This memo sets out a search among 10 films that contain cadmium for an electron affinity of 3.5 eV within 0.1 eV, calculating one candidate at a time with HSE03 in VASP. The geometries used here are those obtained from an earlier relaxation with PBEsol.

For each candidate, the band gap from previous calculations is tabulated below.

```
candidate,crystal structure,film,band gap (eV)
Sr3Cd2O5(001),–,"13 Å, Cd at the surface",1.43
Cd2TeS(11-20),–,"8 Å, Te at the surface",2.58
Be3CdSeS3(11-20),R3m,7.2 Å,3.05
Zn3CdHgSe5(100),Imm2,6.2 Å,1.95
CdZnS2(11-20),P3m1,5.9 Å,3.19
Cd2SnPb2S5(11-20),R3m,8.0 Å,1.84
CdO(11-20),wurtzite,5.5 Å,1.85
Cd2SeS(11-20),–,"8 Å, Se at the surface",2.60
Mg4CdS5(100),I-4m2,6.0 Å,3.42
CdS(11-20),–,"8 Å, S at the surface",2.72
```

In films that contain cadmium, earlier calculations show the electron affinity tending to be smaller when the band gap is larger. Candidates are chosen with this in mind. The first calculation, for Zn3CdHgSe5(100), yields 3.8 eV. The value exceeds the target. We therefore moved to Cd2TeS(11-20), whose band gap is larger at 2.58 eV, and obtained 3.5 eV. The result lies within tolerance of the target of 3.5 eV, so the search closes with this crystal.